Which of 9 crystals of space group P3m1 that contain copper has a Young's modulus of 88 GPa, within 5 GPa? Runs with PET-OMAD-S in UPET 0.3.1 test one candidate at a time. Table: volume per atom for each candidate, from earlier calculations.

```
candidate	volume per atom (Å³)
Al6Cu3Ir	14.84
InCuAu2Sb	19.71
Al3CuPt	15.31
Zn3CuAg	15.32
TiAlCu	14.35
InCuAu2	16.96
CuAsS2	17.66
InCuAu2Sn	19.37
Cu2TeS	20.19
```

Among crystals of space group P3m1 that contain copper, a larger volume per atom mostly goes with a lower Young's modulus, according to earlier results. We use this to choose the next candidate.

Start with Al6Cu3Ir. The run gives 164 GPa.

The result is too high. Next is a crystal with a larger volume per atom: CuAsS2, with 17.66 Å³. It gives 74 GPa.

A straight line through the last two results puts the target at a volume per atom of about 17.22 Å³. Closest among those left is InCuAu2 (16.96 Å³), which gives 62 GPa.

The result for InCuAu2 moved away from the target. This goes against the rule of thumb. So the volume per atom is not all that counts. The search goes on. As the value is too low, a candidate with a smaller volume per atom is selected, namely Zn3CuAg, with 15.32 Å³. Its result is 83 GPa.

It matches 88 GPa within the tolerance. The search ends with this crystal.